# Selecting among sheets that contain tellurium by interlayer binding energy

This memo describes a search among 11 sheets that contain tellurium for a crystal whose interlayer binding energy is 0.3781 J/m², within 0.0080 J/m². Each candidate is calculated in turn with rev-vdW-DF2 in VASP 6.6.1.

Earlier calculations give the layer spacing of each candidate, as listed below.

```
candidate,form,layer spacing (Å)
Ga2TeSe,"turned 180°, Se over a hollow",8.1620
NbTeSe,"turned 180°, Se over Nb",6.7293
GeBiSbTe4,"parallel, Te over Te",15.0996
WTe2,"turned 180°, Te over W",7.0529
SnBiSbTe4,"turned 180°, Te over Sb",14.1589
MoTe2,"turned 180°, Te over Mo",7.0352
PtTe,"turned 180°, Te over Te",7.2115
Sc2GeTe2Se2,"turned 180°, Se over Te",14.6657
CdSiTe2Se,"turned 180°, Te over Te",10.9211
CoTe2,"parallel, Te over a deeper Te",5.5841
HgPbTe2,"turned 180°, Te over Te",9.3436
```

For sheets that contain tellurium, earlier results indicate that the interlayer binding energy is mostly lower where the layer spacing is larger. The choice of candidates follows this trend.

The search begins with CoTe2. Its interlayer binding energy is 0.6575 J/m².

This is too high, so the next candidate has a larger layer spacing: SnBiSbTe4, whose layer spacing is 14.1589 Å. It gives 0.3284 J/m².

Since the value is too low, the next choice is CdSiTe2Se, with a smaller layer spacing of 10.9211 Å. The result is 0.2306 J/m².

Contrary to the rule of thumb, CdSiTe2Se moved the result further from the target. This shows that the layer spacing is not all that matters. We continue. Since the value is too low, the next choice is WTe2, with a smaller layer spacing of 7.0529 Å. The result is 0.3755 J/m².

With this result, the search for a crystal near 0.3781 J/m² is complete.